Goal: a band gap of 3.708 eV for Si2SnCO8 (P3m1), within 0.020 eV, by adjusting the pressure. Calculations: r2SCAN, VASP. All structures come from an earlier relaxation with PBEsol. I have 0, 1.5, 3, 4.5 and 6 GPa to choose from when setting up runs, and nothing in between.

Starting at 6 GPa, I get 3.786 eV. Since the starting setting was already an extreme one and the result was too high, I could only move in one direction. The next run, with 3 GPa, gives 3.602 eV. The linear estimate from the last two points is about 4.7 GPa. I ran the closest available setting, 4.5 GPa, and got 3.699 eV. That is within the tolerance, so the search ends here.